At what strain along [001] under uniaxial stress does Cs2SrV4O12 (P4/mmm) reach a uniaxial stress of -2.0 GPa, to within 0.2 GPa? I run r2SCAN calculations in VASP 6.6.1 to answer that. I can run the calculations at -3, -1.5, +1.5 and +3 % and at no other settings.

My first run is at -1.5 %. It gives -1.0 GPa.

At this point the result is too high, and more stretching needs more tensile stress. That points to -3 %, and the run there gives -2.0 GPa. It falls within the tolerance, which ends the search after two runs.